# Searching crystals of space group Pmm2 for a target volume per atom

The task is to find, among 12 crystals of space group Pmm2, a crystal with a volume per atom of 14.26 Å³, to within 0.60 Å³, calculating one candidate at a time with PBEsol in GPAW.

The table below gives the mean atomic mass, which we already have for each candidate.

<table>
<tr><th>candidate</th><th>mean atomic mass (u)</th></tr>
<tr><td>Nb2AgBiO6</td><td>59.9</td></tr>
<tr><td>MoSnPbC</td><td>108.5</td></tr>
<tr><td>GaIn7As8</td><td>92.1</td></tr>
<tr><td>ZrTi3Si8</td><td>38.3</td></tr>
<tr><td>Zn3HgTe2Se2</td><td>101.2</td></tr>
<tr><td>IrMo3</td><td>120.0</td></tr>
<tr><td>AlCu6Ge</td><td>60.1</td></tr>
<tr><td>GaB5As6</td><td>47.8</td></tr>
<tr><td>Ag3Au3Sn2</td><td>144.0</td></tr>
<tr><td>HfTi</td><td>113.2</td></tr>
<tr><td>Ni2SiGe</td><td>54.5</td></tr>
<tr><td>TiTaV2Si4</td><td>55.4</td></tr>
</table>

We lean on earlier results for crystals of space group Pmm2 here, which show that those with a higher mean atomic mass mostly also have a larger volume per atom.

First up is GaIn7As8, which gives 27.42 Å³.

The result is too high, so a crystal with a lower mean atomic mass comes next: ZrTi3Si8, with a mean atomic mass of 38.3 u. It gives 14.57 Å³.

So this is the crystal we were looking for.